The aim is to find the pressure at which the volume per atom of Mg2IBr3 (P3m1) reaches 26.81 Å³, to within 0.10 Å³. Calculations with PBE+D3(BJ) in GPAW are used for this. The available settings are limited to 0, 1, 2 and 3 GPa.

The search starts at 0 GPa, which gives 28.14 Å³. So far the value is too high. It is known that pressure lowers the volume per atom. Accordingly, 1 GPa is tried next and gives 26.87 Å³. That meets the target of 26.81 Å³ within the tolerance, and the search stops after two runs.